Using PBEsol in VASP, we calculate the shear modulus of 10 crystals that contain sodium one by one until a value of 23.78 GPa, within 4.00 GPa, is found. Values of the mean nearest-neighbour distance are already available for all candidates from earlier calculations and are summarized in the following table.

| candidate | mean nearest-neighbour distance (Å) |
|---|---|
| NaZnAs (P4/nmm) | 2.73 |
| Na3CaYS4 (P-43m) | 2.68 |
| Na3Li3Sb2 (P-6m2) | 2.92 |
| NaAgF2 (P4/mmm) | 2.39 |
| NaPTeSe (R3m) | 2.74 |
| K7NaSe4 (P-43m) | 3.23 |
| NaPb3 (Cu3Au type) | 3.43 |
| Na4MgCdCl8 (P2/m) | 2.62 |
| Na2TaNbO6 (P4/mmm) | 2.13 |
| Na2TaNbO6 (P4/m) | 2.08 |

Among crystals that contain sodium, a larger mean nearest-neighbour distance has mostly gone together with a lower shear modulus in earlier results, and the choice of candidates is guided by this.

The first candidate is Na2TaNbO6 (P4/mmm), with a shear modulus of 112.50 GPa. The value exceeds the target, so we turn to a larger mean nearest-neighbour distance and calculate Na3Li3Sb2 (2.92 Å), which yields 12.81 GPa. A linear estimate from the last two results places the target near a mean nearest-neighbour distance of 2.83 Å. The closest remaining candidate is NaPTeSe (2.74 Å), which yields 24.36 GPa. No further crystals need to be examined, since this one meets the target within the tolerance.